Tuning the density of SnBiSbS4 (I-4m2) by pressure

Which pressure gives SnBiSbS4 (I-4m2) a density of 5.32 g/cm³, within 0.01 g/cm³? This is determined with optB88-vdW in CP2K 2026.2. Runs are possible only at the following settings: 0, 1, 2 and 3 GPa.

The first run, at 0 GPa, gives 5.13 g/cm³.

The current value is too low. It is known that pressure raises the density. The next setting is therefore 1 GPa, giving 5.23 g/cm³.

Taking the last two runs as a straight line, the target falls at about 1.9 GPa. The closest setting available, 2 GPa, yields 5.33 g/cm³.

The result is within the tolerance, and the search stops.